Locating a target shear modulus among crystals that contain lead

Among 11 crystals that contain lead, the one with a shear modulus of 31 GPa, within 2 GPa, was sought. The shear modulus was calculated for one candidate at a time at the SevenNet-l3i5 level with SevenNet. Below, the formation energy known from earlier calculations is tabulated for each of the candidates.

| candidate | structure | formation energy (eV/atom) |
|---|---|---|
| Sr2TiPbO6 | Fm-3m | −2.3704 |
| TiPbTeO2 | P4/mmm | −1.2797 |
| HfSnPb4Sb2O13 | Cm | −1.7198 |
| ZnPbPF | P4/nmm | −0.9456 |
| TiSnPb2O6 | Fm-3m | −1.8259 |
| Ni3SnPbS2 | R-3m | −0.3807 |
| Ge3Pb | P3m1 | 0.1569 |
| HfNbPb2O6 | I4/m | −2.2224 |
| Si3Pb3N8 | R3 | 0.2334 |
| HfNbPb2O6 | R3m | −2.2230 |
| HfTiPb2O6 | Amm2 | −2.4330 |

Candidates were selected with the help of earlier results for crystals that contain lead, which show that a higher formation energy mostly coincides with a lower shear modulus.

1. The search was started with Ni3SnPbS2, giving 20 GPa.
2. The value being below the target, the next candidate was ZnPbPF, which has a lower formation energy (−0.9456 eV/atom). It gave 13 GPa.
3. Contrary to expectation, the value obtained for ZnPbPF lies further from the target, showing that the formation energy alone does not govern the outcome. The search was continued. A crystal with a lower formation energy was required, since the result was too low. For TiSnPb2O6, with −1.8259 eV/atom, the calculation yielded 67 GPa.
4. A straight line through the last two results put the target at a formation energy of about −1.2390 eV/atom. Of the candidates left, TiPbTeO2 came nearest, at −1.2797 eV/atom, and gave 31 GPa.

This crystal matches the target of 31 GPa within the tolerance and was accordingly taken as the result of the search.